At which biaxial strain in the (100) plane does V2Zn3O8 (Cmce) have a mean nearest-neighbour distance of 1.8007 Å? A deviation of up to 0.0006 Å is accepted. The search uses r2SCAN calculations run in VASP 6.6.1. The set of accessible settings is limited to 0, +0.8, +1.6 and +2.4 %.

The first setting is 0 %. It yields 1.7927 Å. The last result was too low. It follows from physics that stretching a crystal usually moves its atoms apart. The search accordingly proceeds to +0.8 %. The run gives 1.7966 Å. By a straight line through the last two points, the target lies near +1.64 %. +1.6 % is the nearest setting available. It yields 1.8008 Å. The condition is fulfilled. No further runs are needed.